To see at which number of layers MoSe2 (P6_3/mmc) attains an ionisation energy of 5.461 eV, within 0.020 eV, we run a sequence of calculations with rVV10 in the unnamed plane-wave code. It is worth stating the constraint explicitly: the only settings available for runs are 1, 2, 3 and 4 layers.

The first calculation is done at 4 layers. It gives 5.147 eV. The first run used a setting at one end of the available range, and its value came out too low. Only settings on one side remain, so the next run uses 3 layers. It gives 5.174 eV. Since the change went the right way but not far enough, the next run is at 1 layer. It gives 5.454 eV. That lies within the tolerance of the target, so the search ends here.